We now use the unnamed code and r2SCAN to find out at what biaxial strain in the (100) plane the volume per atom of LuAgS2 (I4_1/amd) comes to 21.08 Å³, allowing a tolerance of 0.04 Å³. We are limited to a fixed set of settings here, namely -1.6, -0.8, 0, +0.8 and +1.6 %, so no other values can be chosen.

We begin at +0.8 %, which gives 21.26 Å³.

So far the value is too high. Since stretching a crystal usually gives it more volume, the next setting to try is 0 %, which gives 21.06 Å³.

The result is close enough to the target value of 21.08 Å³, so no further runs are needed.

If we interpolate between runs, the value would be exactly 21.08 Å³ at roughly +0.080 %.